The question was which of 16 crystals of space group P-43m had a density of 4.173 g/cm³, within 0.100 g/cm³. We calculated the density one candidate at a time, with MACE-MPA-0 in MACE 0.3.16.

The mean atomic mass of every candidate was already known and was listed as follows.

```
candidate   mean atomic mass (u)
Zn4SO3                      42.7
La3ZnO4                     68.3
Ga4SbAs3                    78.2
AlB3Sb4                     68.3
Sn3C5                       52.0
Y4Pt4GeSn3                 130.4
Al4PN3                      22.6
ZnHg3S4                     99.4
AlB3N4                      14.4
Zn3Sb2P4                    62.6
Cu4SO                       50.4
GeSn3C4                     59.6
Mg4Cu4AsP3                  43.3
Y3AlN4                      43.7
Zn3CdS4                     54.6
Be4TeSe3                    50.1
```

Earlier results for crystals of space group P-43m showed that those with a higher mean atomic mass mostly had a higher density. We used that to guide the choice. The first candidate was ZnHg3S4, and its density came out as 6.558 g/cm³. To bring the value down, the next pick had a lower mean atomic mass. It was Zn3CdS4, whose mean atomic mass was 54.6 u, and the result was 4.197 g/cm³. So this crystal was the one, and the search ended.